# Which biaxial strain in the (0001) plane gives ZrS2 (CdI2 type) the volume per atom we want

Take ZrS2 (CdI2 type). Which biaxial strain in the (0001) plane gives it a volume per atom of 20.468 Å³, to within 0.080 Å³? We'll find out by running LDA in SIESTA. We can't pick any setting we like. We can run at -4.5, -3, -1.5 and 0 %, and only there.

We start at -4.5 %. That gives 19.422 Å³.

Right now we are too low. Here is the physics: stretching a crystal usually gives it more volume. That points to -1.5 %. The result is 20.464 Å³.

That is inside the tolerance. We end the search after two runs.